The question here concerns TiO2 (I4_1/amd): for what share of Ti replaced by Sn is its mean nearest-neighbour distance equal to 2.051 Å, within 0.006 Å? I address it with HSE06, as implemented in the unnamed code. The available data are limited to the settings 0, 25, 50, 75 and 100 %.

The first run, at 50 %, gives 1.978 Å.

This is too low. Since one run does not tell me in which direction to move, I made a second run at 0 %, which gives 1.926 Å.

The last step went the wrong way, so I turned to 75 %, on the other side. This gives 1.994 Å.

That step was in the right direction but too short. The next run, further on at 100 %, gives 2.051 Å.

This meets the target of 2.051 Å within the tolerance, which concludes the search.